The goal is a minimum direct gap of 7.825 eV for CO2 (Cmce), within 0.020 eV. We change the pressure and calculate the minimum direct gap with EV93, using VASP. We did not relax the structures with the same method. The relaxation was done before, with HSE06+D3. The available settings are 0, 0.5, 1 and 2 GPa. No other values can be used.

First we calculate at 0.5 GPa. This gives 7.508 eV.

The value is too low. We do not yet know the direction. A second run at 2 GPa gives 7.834 eV.

The result is within the tolerance. The search is done.